The aim is to find the uniaxial strain along y at which the volume per atom of YN (rock salt) comes to 13.74 Å³, within 0.03 Å³, using PBEsol calculations in the unnamed code. The accessible settings are limited to -4.08, -3.43, -0.79 and 0 %, and no intermediate values can be run.

The search starts at -3.43 %, which gives 13.82 Å³. So far the result is too high, and stretching a crystal usually gives it more volume. This points to -4.08 % as the next setting, which yields 13.73 Å³. With 13.73 Å³, the run at -4.08 % meets the target. In total, two runs were made. Between the runs, interpolation puts the point of exactly 13.74 Å³ at about -4.008 %.